For BP (P6_422), which biaxial strain in the plane normal to [001] gives a pressure of 3 GPa within 1 GPa? Calculations with PBEsol in the unnamed plane-wave code decide. Only the settings -2.07, -1.06, -0.15 and +4.01 % are available for calculation.

At +4.01 %, the first run gives -10 GPa. The value is too low. Given that stretching a crystal lowers the pressure in it, the appropriate next setting is -1.06 %. The run with -1.06 % gives 3 GPa. This is within the tolerance, and the search ends.